# On the strain along [100] under uniaxial stress required for a given volume per atom of SiGe (Cm)

The question is at which strain along [100] under uniaxial stress the volume per atom of SiGe (Cm) reaches 22.92 Å³, within 0.04 Å³. I approached it with PBEsol calculations in GPAW. Calculations can only be run at the following settings: -3, -1.5, 0, +1.5 and +3 %.

At 0 %, the calculation gives 23.09 Å³.

Because stretching a crystal usually gives it more volume, and the current value is too high, the appropriate next step is -3 %. The run there gives 22.72 Å³.

Drawing a straight line through the two most recent points puts the target near -1.4 %, so the next run is at -1.5 %, the closest setting available, and it yields 22.90 Å³.

This meets the target within the tolerance. The search is complete after three runs.